# Finding a crystal with a chosen volume per atom among crystals of space group P6_3/mcm

We want to find, among 12 crystals of space group P6_3/mcm, a crystal with a volume per atom of 18.5 Å³, allowing 0.9 Å³ either way. The volume per atom is calculated one candidate after another with PBE in VASP.

The mean atomic mass is already known for every candidate and is listed in the table below.

```
candidate  mean atomic mass (u)
Hf5FeBi3                    175
V5Si3                        42
Zr5Al3Co                     66
La5Sn3                      131
W5N6                         91
La5AgPb3                    158
Hf2V3In4                    108
Ta5As6                      123
La5Bi3                      165
Tb3MnBi5                    175
Tm5NiPb3                    169
V3Fe2Ge3C                    55
```

The search is guided by a trend seen in earlier results for crystals of space group P6_3/mcm. In these, the ones with a higher mean atomic mass mostly have a larger volume per atom as well. For Tm5NiPb3, our first candidate, the result is 26.0 Å³. The value lies above the target, so the next candidate should have a lower mean atomic mass. We take Ta5As6, with 123 u, and obtain 18.8 Å³. With this result the search ends, since the crystal matches the target of 18.5 Å³.